## Share of B replaced by Al needed for a chosen longitudinal speed of sound in BP (zinc blende)

The longitudinal speed of sound of BP (zinc blende) should come to 8.1 km/s, within 0.1 km/s. I search over the share of B replaced by Al, with PET-OMAD-S in UPET. Runs are possible at 0, 25, 50, 75 and 100 % only.

At 50 % the result is 8.5 km/s. The result is too high. With only one point I do not know which way to move, so I run 100 %: 7.7 km/s. From a straight line through the last two runs: about 75 %. Next run at 75 %, the closest I can use. Result: 8.1 km/s. That is within the tolerance, so I stop here.